**On the strain along [001] under uniaxial stress required for a chosen transverse strain in MgSiN2 (I-42d)**

This study identifies, by calculation, the strain along [001] under uniaxial stress required for the transverse strain of MgSiN2 (I-42d) to equal -0.619 % within 0.060 %. All runs use r2SCAN as implemented in the unnamed code. No settings other than -1.6, -0.8, +0.8 and +1.6 % were included in the calculations.

The first calculation, at -1.6 %, gives 0.613 %.

The present value is too high. Because a crystal that is stretched in one direction usually shrinks across it, the appropriate next setting is -0.8 %, and this yields 0.305 %.

The last two runs, joined by a straight line, indicate a setting of about +1.60 %. The nearest available choice is +1.6 %, returning -0.603 %.

The target is reproduced within the tolerance, and the search terminates at this point.